Runs with PBEsol in Quantum ESPRESSO were used to locate the biaxial strain in the (001) plane at which the density of GaInP2 (P-4m2) equals 4.464 g/cm³ to within 0.010 g/cm³. The set of possible settings is fixed: -1.5, 0, +1.5 and +3 %.

Starting at 0 %, the result is 4.532 g/cm³.

So far the value is too high. The next setting follows from the fact that stretching a crystal usually lowers its density, which points to +3 %. Its result is 4.409 g/cm³.

The straight line through the two most recent points crosses the target at about +1.7 %. Running at +1.5 %, the nearest option, gives 4.466 g/cm³.

This is close enough to 4.464 g/cm³, and the search ends after three runs.